This section seeks, among 8 crystals that contain tellurium, one whose minimum direct gap is 1.263 eV within 0.040 eV. Each candidate is calculated in turn with PBEsol in the unnamed code.

For each candidate, the formation energy is already known from earlier calculations and is given in the following table.

| candidate | structure | formation energy (eV/atom) |
|---|---|---|
| ScGe2Sb3Te4Se4 | Cm | -0.29 |
| Al2CuAgTe4 | I-4 | -0.29 |
| CdPbTe2 | P-4m2 | -0.20 |
| Pb8Te4Se3S | C2/m | -0.45 |
| SnPbTe2 | R-3m | -0.33 |
| Mg5CdTe6 | P31m | -0.75 |
| Al2Cu2Te3S | C2 | -0.40 |
| Zn3HgTe4 | P6_3mc | -0.33 |

Within crystals that contain tellurium, earlier results show that the minimum direct gap is mostly smaller where the formation energy is higher. This tendency guides the selection.

The first candidate is SnPbTe2, with a minimum direct gap of 0.239 eV. To bring the value up, the next candidate is Mg5CdTe6, whose formation energy is lower at -0.75 eV/atom. The result is 2.063 eV. Next comes Pb8Te4Se3S, chosen for its higher formation energy of -0.45 eV/atom because the last result was too high, and it yields 0.400 eV. After three runs, the search ends without a match. Going by the results so far and the rule that guided the search, the wanted crystal should have a formation energy between -0.75 eV/atom and -0.45 eV/atom, yet none of the untried candidates falls in that range. The closest result was that of Mg5CdTe6, with 2.063 eV.